We have 12 films with (010) faces that contain iron and want one whose maximum atomic spin moment is 2.89 μB, give or take 0.06 μB. We calculate the maximum atomic spin moment for one candidate after another with r2SCAN in the unnamed code. Before these calculations, we relax the crystal structures with a different method, PBE. Earlier calculations already give the density of states near the Fermi level of each candidate, so we list them here.

```json
[
  {"candidate": "Mn2Fe3B5(010)", "crystal structure": "–", "film": "7 Å, Mn at the surface", "DOS within 0.2 eV of the Fermi level (states/eV per atom)": 0.4},
  {"candidate": "Fe2CoPt(010)", "crystal structure": "Immm", "film": "6.4 Å", "DOS within 0.2 eV of the Fermi level (states/eV per atom)": 0.7},
  {"candidate": "Fe3Co2B5(010)", "crystal structure": "–", "film": "7 Å, Co at the surface", "DOS within 0.2 eV of the Fermi level (states/eV per atom)": 0.5},
  {"candidate": "MnFe3(010)", "crystal structure": "Cmmm", "film": "4.0 Å", "DOS within 0.2 eV of the Fermi level (states/eV per atom)": 1.3},
  {"candidate": "MnFe2Co(010)", "crystal structure": "Imm2", "film": "6.0 Å", "DOS within 0.2 eV of the Fermi level (states/eV per atom)": 0.8},
  {"candidate": "Fe3Co(010)", "crystal structure": "Cmmm", "film": "6.0 Å", "DOS within 0.2 eV of the Fermi level (states/eV per atom)": 0.7},
  {"candidate": "Fe6CoPd(010)", "crystal structure": "–", "film": "8 Å, Pd at the surface", "DOS within 0.2 eV of the Fermi level (states/eV per atom)": 0.7},
  {"candidate": "Fe5Co(010)", "crystal structure": "Cmmm", "film": "4.0 Å", "DOS within 0.2 eV of the Fermi level (states/eV per atom)": 1.0},
  {"candidate": "FeB(010)", "crystal structure": "Pnma", "film": "8.8 Å", "DOS within 0.2 eV of the Fermi level (states/eV per atom)": 0.5},
  {"candidate": "Fe6CoCu(010)", "crystal structure": "–", "film": "8 Å, Cu at the surface", "DOS within 0.2 eV of the Fermi level (states/eV per atom)": 0.6},
  {"candidate": "MnFe6Co(010)", "crystal structure": "–", "film": "8 Å, Mn at the surface", "DOS within 0.2 eV of the Fermi level (states/eV per atom)": 0.8},
  {"candidate": "Fe3CoNiPt(010)", "crystal structure": "Amm2", "film": "3.7 Å", "DOS within 0.2 eV of the Fermi level (states/eV per atom)": 1.0}
]
```

Earlier results for films with (010) faces that contain iron show that those with a higher density of states near the Fermi level mostly have a larger maximum atomic spin moment. We use that to pick which candidate to try.

First up is MnFe2Co(010). It comes out at 3.64 μB. The result is above the target, so we go for a lower density of states near the Fermi level. With Mn2Fe3B5(010), at 0.4 states/eV per atom, we get 2.90 μB. This crystal meets 2.89 μB, and we need to look no further.